### Finding the strain along [0001] under uniaxial stress that gives Si5Ge6Pb (P3m1) its target mean nearest-neighbour distance

The question for Si5Ge6Pb (P3m1) is at which strain along [0001] under uniaxial stress its mean nearest-neighbour distance reaches 2.4155 Å, within 0.0010 Å. We answer it with PET-OMAD-S calculations in UPET. We can run the calculations at -1.5, 0, +1.5 and +3 % and at no other settings.

We start at 0 % and get 2.4296 Å.

So far the result is too high. We know that stretching a crystal usually moves its atoms apart, so that points to -1.5 % as the next setting. It gives 2.4152 Å. Good enough: it is inside the tolerance band around 2.4155 Å, so no further runs are needed.